At what biaxial strain in the (001) plane does the strain normal to the plane of LiTiPbH6 (F-43m) reach -0.6 %, to within 0.1 %? In this example we answer that question with PBE calculations in the unnamed plane-wave code. Each calculation has to use one of the settings listed here: -2, -1, +1 and +2 %.

We begin at -1 %, which gives 0.7 %. At the moment the value is too high. It helps to recall that a crystal that is stretched in a plane usually gets thinner across it. Following this, we choose +2 %, and the result is -1.3 %. A linear estimate from the last two runs points to about +0.9 %. The nearest setting we can use is +1 %, and it gives -0.6 %. This is within the tolerance, so the search ends here.